### Searching crystals of space group P3m1 for a target minimum direct gap

The goal is a minimum direct gap of 1.9 eV, within 0.1 eV, among 13 crystals of space group P3m1. We calculate candidates one by one with PBEsol in the unnamed plane-wave code.

We start from the formation energy of each candidate, which earlier calculations provide. These values appear in the table below.

```
candidate   formation energy (eV/atom)
AgGaS2                         −0.4224
Ga2InBN4                       −0.2342
Mg6TeSeS4                      −1.2583
Al5GaAs3P3                     −0.4725
Al2Ga3InN6                     −0.7274
YAlInN3                        −0.8381
MgCdS2                         −1.0344
Si5Ge                           0.0067
YAlAsN                         −1.1261
TiSi3O8                        −2.8650
Al3GaIn2N6                     −0.7380
AlGa2BN4                       −0.7283
Cu2IBr                         −0.2829
```

The choice of candidates follows earlier results for crystals of space group P3m1, in which those with a higher formation energy mostly show a smaller minimum direct gap.

For Cu2IBr, the first candidate, we get 0.6 eV. Since the value is too low, we try YAlAsN, which has a lower formation energy (−1.1261 eV/atom). It gives 2.1 eV. A straight line through the last two results puts the target at a formation energy of about −1.0137 eV/atom. Of the crystals left, MgCdS2 comes nearest, with −1.0344 eV/atom. It gives 1.9 eV. This is the crystal we look for, and no further candidates are needed.